Goal: among 12 crystals of space group Pm, one with a volume per atom of 23.40 Å³, within 0.80 Å³. The volume per atom is calculated per candidate with LDA in CP2K. The mean atomic mass needs no new calculation. Its values for all candidates are:

```
candidate     mean atomic mass (u)
AlGa3SbPN2                   52.11
MgZnO2                       30.42
AlInTeSe                     87.09
ScAlB2N4                     18.70
ZnSnO2                       54.02
Ni4Si3Ge                     48.96
GaIn2BN4                     45.78
ScNi6Te2C2                   61.49
SiGe5Sb8                     97.52
GaB2AsN4                     27.79
InBi2SbTe4S2                122.91
Sb4Se3S3                     82.01
```

For crystals of space group Pm, earlier results link a higher mean atomic mass to a larger volume per atom in most cases. The choice of candidates follows this rule.

The search begins with ScNi6Te2C2, which gives 13.76 Å³. The value is too low. SiGe5Sb8, with a higher mean atomic mass of 97.52 u, comes next and gives 31.92 Å³. Drawing a straight line through the last two results gives a mean atomic mass of about 80.62 u for the target. Next, then, is Sb4Se3S3 (82.01 u), with 24.75 Å³. The earlier results narrow the wanted mean atomic mass to the range from 61.49 u to 82.01 u. None of the candidates not yet computed lies inside it, so the search stops here. The result closest to 23.40 Å³ was that of Sb4Se3S3, 24.75 Å³.